## Strain along [111] under uniaxial stress required for a given uniaxial stress of MnGaNi2 (Heusler)

This entry determines the strain along [111] under uniaxial stress at which the uniaxial stress of MnGaNi2 (Heusler) reaches -2.37 GPa, within 0.50 GPa, using PBEsol calculations in VASP. Runs exist for -1.5, -0.75, +0.75 and +1.5 % only.

The first run, at +0.75 %, gives 2.19 GPa.

So far the result is too high, and more stretching needs more tensile stress. The search therefore moves to -0.75 %, which gives -2.37 GPa.

That result meets the target of -2.37 GPa within the tolerance, so no further runs are needed.